# Which of the films with (10-10) faces has the wanted electron affinity

The task is to find, among 13 films with (10-10) faces, one with an electron affinity of 1.72 eV ± 0.10 eV. Candidates are calculated one by one with r2SCAN in VASP 6.6.1. Earlier calculations provide the band gap of every candidate. The table shows them.

| candidate | crystal structure | film | band gap (eV) |
|---|---|---|---|
| HgS(10-10) | wurtzite | 7.2 Å | 0.912 |
| KAgBr2(10-10) | P-3m1 | 11.0 Å | 2.686 |
| KAlMo2O8(10-10) | P-3m1 | 9.7 Å | 0.653 |
| In6SbAs2P3(10-10) | P31m | 19.5 Å | 0.844 |
| KBiS2(10-10) | R-3m | 7.2 Å | 0.319 |
| CdPbSeS(10-10) | P6_3mc | 3.6 Å | 1.714 |
| ScGaN2(10-10) | R-3m | 5.4 Å | 1.167 |
| ZnTe(10-10) | P6_3mc | 11.1 Å | 1.750 |
| SiC(10-10) | wurtzite | 8.0 Å, H-capped | 3.378 |
| GaAs(10-10) | wurtzite | 13.7 Å | 1.224 |
| InN(10-10) | wurtzite | 15.3 Å | 0.288 |
| GaSb(10-10) | wurtzite | 3.7 Å | 1.464 |
| Pb6Te5Se(10-10) | P-3m1 | 7.8 Å | 0.832 |

In films with (10-10) faces, band gap and electron affinity mostly move in opposite directions, according to earlier results. So a larger band gap points to a smaller electron affinity. This guides the choice.

KAlMo2O8(10-10) goes first and gives 5.96 eV. The result is above the target, so a crystal with a larger band gap comes next. This is SiC(10-10), with 3.378 eV. Its result is 1.78 eV. This crystal matches the target. The search ends after two runs.